## Which of the crystals of space group Imm2 that contain nitrogen has the wanted density

One candidate at a time, LDA calculations in CP2K give the density of 13 crystals of space group Imm2 that contain nitrogen until one reaches 6.514 g/cm³, within 0.100 g/cm³.

Each candidate comes with a known mean atomic mass, as follows:

| candidate | mean atomic mass (u) |
|---|---|
| GaIn2N3 | 56.90 |
| Sc3AlN4 | 27.23 |
| GaB3As2N2 | 35.00 |
| ScAlInN3 | 38.13 |
| Al3SbN2 | 38.45 |
| GaIn4N5 | 59.90 |
| AlIn2AsN2 | 59.93 |
| Sc2AlIn2N5 | 41.66 |
| YSc2In2N5 | 47.85 |
| GaInBN3 | 39.56 |
| InB7N8 | 18.91 |
| Ti3MoN2 | 44.59 |
| ScB3N4 | 16.68 |

Earlier results for crystals of space group Imm2 that contain nitrogen show that a higher mean atomic mass mostly goes with a higher density. This guides the choice. Starting with Al3SbN2 gives 4.565 g/cm³. To bring the value up, the next candidate has a higher mean atomic mass: GaIn4N5 (59.90 u). It returns 6.910 g/cm³. Joining the last two results by a straight line points to a mean atomic mass of roughly 56.28 u. GaIn2N3 lies nearest with 56.90 u and yields 6.840 g/cm³. Linear estimate from the last two results: a mean atomic mass near 42.93 u. Of the remaining candidates, Sc2AlIn2N5, at 41.66 u, comes nearest. Result: 6.282 g/cm³. The last two points suggest, on a straight line, a mean atomic mass of about 48.00 u. With 47.85 u, YSc2In2N5 is the closest remaining choice, giving 6.555 g/cm³. This is the crystal that was looked for.